Which of 11 crystals of space group P4/mmm that contain carbon has a Fermi velocity of 3.67 ×10⁵ m/s, within 0.10 ×10⁵ m/s? We calculate the Fermi velocity candidate by candidate with PBE in Quantum ESPRESSO. We take the mean nearest-neighbour distance of each candidate from earlier calculations and collect it in the table below.

```
candidate  mean nearest-neighbour distance (Å)
TaAlC2                                   2.192
Zr2CN                                    2.323
ZrTaC2                                   2.281
HfNbCN                                   2.249
ZrWC2                                    2.243
TiTaC2                                   2.200
HfNbC2                                   2.274
NbVCN                                    2.145
HfTaC2                                   2.270
CrMoC2                                   2.116
NbSiCN                                   2.180
```

Earlier results for crystals of space group P4/mmm that contain carbon show that those with a larger mean nearest-neighbour distance mostly have a higher Fermi velocity. This guides the choice of the next candidate.

The first candidate is TiTaC2, and its Fermi velocity comes out as 6.76 ×10⁵ m/s.

The result lies above the target. We move to a smaller mean nearest-neighbour distance and choose CrMoC2 (2.116 Å), which yields 3.69 ×10⁵ m/s.

The value meets the target of 3.67 ×10⁵ m/s within the tolerance, so this crystal is the one we want.